**Setting the volume per atom of TiVO4 (I-4m2) through the strain along [001] under uniaxial stress**

Runs with PBE in VASP are to find the strain along [001] under uniaxial stress at which the volume per atom of TiVO4 (I-4m2) is 11.326 Å³, within 0.005 Å³. Settings other than -1, -0.5, 0, +0.5 and +1 % cannot be run.

At 0 % the result is 11.350 Å³. Because stretching a crystal usually gives it more volume and the current value is too high, -0.5 % is tried next. It gives 11.325 Å³. The target of 11.326 Å³ is met within tolerance, so the search stops here. An interpolation between runs puts exactly 11.326 Å³ at about -0.480 %.